### Target volume per atom for NiRu3 (Immm): search over pressure

Calculations with PBEsol in VASP 6.6.1 are used to determine the pressure at which the volume per atom of NiRu3 (Immm) equals 12.68 Å³, within 0.01 Å³. Runs can be performed at 0, 1.5, 3 and 4.5 GPa, and at no other setting.

The search starts at 1.5 GPa, with a result of 12.74 Å³. It is known that pressure lowers the volume per atom. As the value was too high, the search moved to 4.5 GPa, and the result was 12.62 Å³.

A straight line through the last two runs reaches the target at about 3.0 GPa. The nearest available setting is 3 GPa, which gives 12.68 Å³. The deviation from the target is within the tolerance. The search therefore ends.